Finding the pressure that gives HfSi2GeO8 (Imm2) the wanted volume per atom

I am searching for the pressure that brings the volume per atom of HfSi2GeO8 (Imm2) to 8.79 Å³, within 0.03 Å³. Each run is a PBEsol calculation in VASP. Runs are possible at 0, 5, 10 and 20 GPa and at no other setting.

Run 1 at 0 GPa: 9.43 Å³. So far the result is too high. I know that pressure lowers the volume per atom, so the next setting to try was 5 GPa. It gave 9.24 Å³.

The linear estimate from the last two runs is about 16.8 GPa. I used 20 GPa, the closest setting, and got 8.79 Å³. That matches 8.79 Å³ within tolerance. Done.